Candidates among crystals of space group Imm2 for a required mean nearest-neighbour distance

The question is which of 12 crystals of space group Imm2 has a mean nearest-neighbour distance of 2.68 Å, within 0.04 Å. Candidates were calculated one after another with r2SCAN using VASP 6.6.1.

The candidates are listed below together with their known mean atomic mass.

\begin{tabular}{lr}
\hline
candidate & mean atomic mass (u) \\
\hline
Hg3TeSeS & 140 \\
SiGe2SnO8 & 35 \\
Au3Sn & 177 \\
HfTiS2 & 73 \\
YScGaN3 & 41 \\
Zr8Te3SeN8 & 65 \\
Zr2NbCN2 & 53 \\
MgCd2S3 & 58 \\
Ga3PN2 & 45 \\
GaB2N3 & 22 \\
ZrFePbBiO6 & 66 \\
Cd2Hg3Te4Se & 142 \\
\hline
\end{tabular}

For crystals of space group Imm2, earlier results indicate that the mean nearest-neighbour distance is mostly larger where the mean atomic mass is higher. This was taken into account when the candidates were chosen.

First, Ga3PN2 was calculated, yielding a mean nearest-neighbour distance of 2.02 Å. A crystal with a higher mean atomic mass was needed after this low value, and Cd2Hg3Te4Se, at 142 u, was calculated, giving 2.78 Å. According to a linear estimate, a mean atomic mass of about 129 u is required. The nearest candidate left is Hg3TeSeS, at 140 u, which gave 2.67 Å. The search was accordingly concluded, this crystal being the one that was looked for.